**Density across crystals of two elements: finding a match to the target**

The aim is to find, among 13 crystals of two elements, a crystal whose density is 6.157 g/cm³ to within 0.200 g/cm³. Each candidate is calculated in turn with r2SCAN using the unnamed plane-wave code. Each candidate comes with a known mean atomic mass, listed here.

| candidate | structure | mean atomic mass (u) |
|---|---|---|
| AlNi | CsCl type | 42.8 |
| BN | P6_3mc | 12.4 |
| CdS | P4/mmm | 72.2 |
| Ti6O | P-31m | 43.3 |
| WSe2 | Fm-3m | 113.9 |
| GaN | NiAs type | 41.9 |
| Tl2I | antifluorite | 178.6 |
| CoSn3 | Fm-3m | 103.8 |
| Si3Ge | Pmm2 | 39.2 |
| GaP | R-3m | 50.3 |
| BiB | zinc blende | 109.9 |
| SnO2 | Pa-3 | 50.2 |
| Hg3S | P6/mmm | 158.5 |

Earlier results for crystals of two elements show that those with a higher mean atomic mass mostly have a higher density, which helps guide the choice of the next candidate.

First up is BN, with a result of 3.501 g/cm³. The value falls short, so the next choice is CoSn3, whose mean atomic mass of 103.8 u is higher. Its result is 7.380 g/cm³. The last two results, joined by a straight line, suggest a mean atomic mass of about 75.0 u. That makes CdS the next choice, with 72.2 u, and it returns 6.196 g/cm³. That matches the target of 6.157 g/cm³, and the search ends after three runs.